Problem: find the isotropic strain for which the shortest interatomic distance of K2Se (antifluorite) equals 3.264 Å within a tolerance of 0.010 Å. Calculations use PBEsol in the unnamed code. Consider only -2, 0, +2.5 and +3 %, since runs at any other setting are not possible here.

A first calculation at 0 % gives 3.295 Å. The current result is too high. It is known that stretching the lattice lengthens the bonds. The search therefore moves to −2 %, which gives 3.229 Å. The settings −2 % and 0 % are neighbours, and the target 3.264 Å lies between their results, but neither result is within the tolerance. The closer of the two is 0 %, with 3.295 Å. Linear interpolation between the two results reaches the target at about −0.94 %.